The goal is a mean nearest-neighbour distance of 2.4871 Å, within 0.0400 Å, among 9 crystals that contain thallium. The candidates are calculated one by one with SevenNet-l3i5 in SevenNet.

Below, each candidate is shown with its mean atomic mass, known beforehand.

| candidate | mean atomic mass (u) |
|---|---|
| KTlCl2 (P4/mmm) | 78.6 |
| Ti3TlN (Pm-3m) | 72.4 |
| AlTlF4 (P4/mmm) | 51.2 |
| LiTlRu2 (I4/mmm) | 103.4 |
| CsTlI2 (P-3m1) | 147.8 |
| Tl3AsSe2S (Cm) | 125.4 |
| KNa2TlF6 (Fm-3m) | 40.3 |
| TlAgTe2 (I-4m2) | 141.9 |
| Tl3SeO4F (I4/mcm) | 86.1 |

Earlier results for crystals that contain thallium show that those with a higher mean atomic mass mostly have a larger mean nearest-neighbour distance, and this guides which candidate to try next. Starting with TlAgTe2, the mean nearest-neighbour distance is 3.0069 Å. That is too high, so a crystal with a lower mean atomic mass is next: LiTlRu2, whose mean atomic mass is 103.4 u. It gives 2.6688 Å. Drawing a straight line through the two latest results suggests a mean atomic mass of roughly 82.7 u. The closest remaining crystal is Tl3SeO4F, at 86.1 u, which yields 2.1919 Å. The search is closed without a match. In the course of three runs, the computed results and the search rule together indicated that the crystal we want should have a mean atomic mass between 86.1 u and 103.4 u, yet none of the candidates still left to try has a mean atomic mass in that span. The closest we came was with LiTlRu2, at 2.6688 Å.